## Finding the biaxial strain in the (0001) plane that gives FeCuSe2 (P3m1) a chosen Fermi velocity

Calculations with LDA in GPAW 26.7.0 are used to find the biaxial strain in the (0001) plane at which FeCuSe2 (P3m1) has a Fermi velocity of 1.97 ×10⁵ m/s. A deviation of up to 0.01 ×10⁵ m/s is accepted. The crystal structures were relaxed beforehand with PBE. The available settings are -1.5, -0.75, 0, +0.75 and +1.5 %, and no others can be run.

The first run, at +0.75 %, gives 1.84 ×10⁵ m/s. The result is too low, but a single run does not show the direction. The next run, at +1.5 %, gives 1.79 ×10⁵ m/s. By a linear estimate from the last two runs, the target lies at about −1.20 %. The next run uses the nearest setting, −1.5 %, and gives 2.05 ×10⁵ m/s. A straight line through the last two runs reaches the target at about −0.58 %. The nearest available setting is −0.75 %, which gives 1.97 ×10⁵ m/s. That meets the target within the tolerance, so the search finishes with four runs.